**Pressure required for a target change in volume per atom in ScP2S4I (P4/mmm)**

For ScP2S4I (P4/mmm), the pressure that gives a change in volume per atom of -6.47 % within 0.30 % is determined with PBEsol, using VASP 6.6.1. Only the settings 1.5, 3, 4.5 and 6 GPa are available for runs.

The initial calculation is performed at 3 GPa and yields -4.66 %.

This is too high, and one run does not show which way to go, so a second run is made at 4.5 GPa. It gives -6.62 %.

This lies within the tolerance of the target, and the search is stopped here.